We search 9 crystals of space group Fddd for one with a density of 3.0 g/cm³ to within 0.1 g/cm³, computing each candidate in turn with PET-MAD-S 1.6 in UPET.

Each candidate's mean atomic mass, known in advance, is given in the table.

| candidate | mean atomic mass (u) |
|---|---|
| Mg2Cu | 37 |
| K2TaAgS4 | 62 |
| K2NbAgS4 | 51 |
| HfSi2 | 78 |
| Al2Ru | 52 |
| K2VAgS4 | 46 |
| Rb2TaAgS4 | 73 |
| RbRu2Ge2 | 87 |
| Cs2TaAgS4 | 85 |

Guided by earlier results for crystals of space group Fddd, in which the density is mostly higher where the mean atomic mass is higher, the search proceeds accordingly. Starting with K2TaAgS4, we obtain a density of 3.7 g/cm³. This is too high, so a crystal with a lower mean atomic mass follows: K2NbAgS4, with 51 u. It gives 3.0 g/cm³. This is the crystal sought, and the search ends after two runs.